**Finding the pressure that gives Ti2Si3C5 (P3m1) the wanted volume per atom**

The question here is which pressure gives Ti2Si3C5 (P3m1) a volume per atom of 10.816 Å³, within 0.050 Å³, and we settled it with PBEsol calculations in the unnamed plane-wave code. Calculations are available only at 0, 5, 10 and 20 GPa, so the answer is limited to these settings.

The first run, at 0 GPa, gives 11.314 Å³. So far the result is too high. Because pressure lowers the volume per atom, the search continued with 5 GPa and obtained 11.043 Å³. A straight line through the last two runs reaches the target at about 9.2 GPa. The nearest available setting is 10 GPa, which gives 10.801 Å³. This lies within the tolerance around the target of 10.816 Å³, so the search ends after three runs.